This search looks for the biaxial strain in the (0001) plane that brings the density of ZrMnO3 (R3c) to 5.14 g/cm³ within 0.01 g/cm³. All runs use rigid-ion Morse in LAMMPS. Runs are possible at -0.75, 0, +0.75 and +1.5 % only, so the answer has to be one of these settings.

With the setting at 0 %, the first result is 5.22 g/cm³. The value so far is too high. Since stretching a crystal usually lowers its density, the next setting is +1.5 %, which gives 5.14 g/cm³. With 5.14 g/cm³ at +1.5 %, the target is met after two runs.